### Electronic permittivity of NaBiS2 (R-3m) as a function of share of Na replaced by Li

The aim was to find the share of Na replaced by Li for which the electronic permittivity of NaBiS2 (R-3m) equals 8.68 within 0.06. All runs used PBE in the unnamed plane-wave code. Calculations are available only at the following settings: 0, 33.3, 66.7 and 100 %.

An initial calculation at 0 % yields 8.33. The first run used the extreme setting and returned a value that was too low. This left settings on a single side of it, of which 66.7 % was tried next. The result was 9.07. A linear estimate from the last two results places the target near 32 %. At the closest available setting, 33.3 %, we obtain 8.67. This lies within the tolerance of the target value, and the search therefore stops here.